Selection of a crystal with a chosen effective hole mass from crystals that contain aluminium

The search concerns 15 crystals that contain aluminium. The aim is to find one with an effective hole mass of 0.47 mₑ ± 0.06 mₑ, calculating the candidates one at a time with MS2 in GPAW 26.7.0. The geometries come from an earlier relaxation with PBEsol.

Values of the minimum direct gap from earlier calculations are given below for all candidates.

| candidate | structure | minimum direct gap (eV) |
|---|---|---|
| AlGaIn2S6 | R3 | 1.6 |
| Al4SbAs2P | Pm | 1.3 |
| GaAlN2 | P-4m2 | 3.1 |
| Al5InAs6 | P3m1 | 1.6 |
| AlGa4InN6 | Cm | 1.7 |
| GaAlN2 | P3m1 | 3.1 |
| Al8As5P3 | Pm | 1.7 |
| Al6TeO12 | R-3 | 3.9 |
| GaAlP2 | P3m1 | 2.2 |
| Al2AsP | R3m | 2.6 |
| Al3As2P | P3m1 | 2.8 |
| Al3GaO6 | R3 | 5.3 |
| YAlN2 | P3m1 | 2.6 |
| GaAlAs2 | P3m1 | 1.2 |
| YAlN2 | P-4m2 | 2.6 |

In earlier results for crystals that contain aluminium, the minimum direct gap and the effective hole mass mostly rise together: a larger minimum direct gap comes with a larger effective hole mass. The search uses this.

The calculation for Al3As2P, the first candidate, yields 0.32 mₑ. A value below the target calls for a larger minimum direct gap. The choice is GaAlN2 (P-4m2), whose minimum direct gap is 3.1 eV, and its result is 0.50 mₑ. The target was 0.47 mₑ. This crystal meets it within the tolerance, so the search stops here.